Question: which of 12 crystals of space group P4/mmm has an elastic constant C11 of 296 GPa, within 8 GPa? The elastic constant C11 is calculated one candidate at a time with MACE-MPA-0 in MACE. The table lists the volume per atom of each candidate, taken from earlier calculations.

| candidate | volume per atom (Å³) |
|---|---|
| Ba2MnCrO6 | 13.064 |
| MnFe4CoNi2 | 11.516 |
| TiCdTeO2 | 18.040 |
| MgAlNi6C2 | 10.876 |
| TiCdPd2 | 17.032 |
| Na3SeS2 | 20.178 |
| AlCu2Ir | 13.002 |
| LiGaO2 | 8.670 |
| TiTa3Ru2 | 16.429 |
| Li5MoAs2N | 13.910 |
| Mg2ZrTiO6 | 12.723 |
| Sr2GaAgO4 | 15.942 |

The choice of candidates follows a trend seen earlier for crystals of space group P4/mmm. Those with a larger volume per atom mostly have a lower elastic constant C11.

1. First candidate: MgAlNi6C2, elastic constant C11 315 GPa.
2. The result is too high. Moving to a larger volume per atom, MnFe4CoNi2 at 11.516 Å³ gives 294 GPa.

This crystal meets the target within the tolerance. The search stops here.